Among 8 crystals of space group R-3c, one with a minimum direct gap of 4.73 eV within 0.20 eV is the goal. We compute the minimum direct gap candidate by candidate with LAK in VASP 6.6.1. The crystal structures rest on a relaxation with PBE, carried out before the present calculations. We already know the mean atomic mass of every candidate and list it below.

```
candidate  mean atomic mass (u)
Cs6Cl4O                    86.8
NiCO3                      23.7
Rh2S3                      60.4
MnCO3                      23.0
CoCO3                      23.8
YAlO3                      32.8
Ga2O3                      37.5
Al2O3                      20.4
```

For crystals of space group R-3c, earlier results link a higher mean atomic mass to a smaller minimum direct gap in most cases, and the search relies on this link. We begin with NiCO3 and obtain 3.37 eV. That is too low, so the next candidate has a lower mean atomic mass: Al2O3, at 20.4 u. It gives 7.10 eV. That is too high, so the next candidate has a higher mean atomic mass: MnCO3, at 23.0 u. It gives 3.76 eV. No untried candidate has a mean atomic mass between 20.4 u and 23.0 u, the range in which the results so far and the guiding rule place the wanted crystal. The search therefore ends here, after three runs. It comes closest to the target of 4.73 eV with MnCO3, at 3.76 eV.